**Strain along [001] under uniaxial stress as a control on the density of states near the Fermi level of Nb5Co4W (P4/mmm)**

Using SOGGA in VASP 6.6.1, we look for the strain along [001] under uniaxial stress that brings the density of states near the Fermi level of Nb5Co4W (P4/mmm) to 1.18 states/eV per atom, within 0.01 states/eV per atom. The answer has to come from a fixed set of settings, because runs are possible only at -0.75, 0, +0.75 and +1.5 %.

At 0 %, our first run yields 1.11 states/eV per atom. The result is below the target. To find the direction, we run at +1.5 % as well, and obtain 1.18 states/eV per atom. This is within the tolerance, so the search stops here.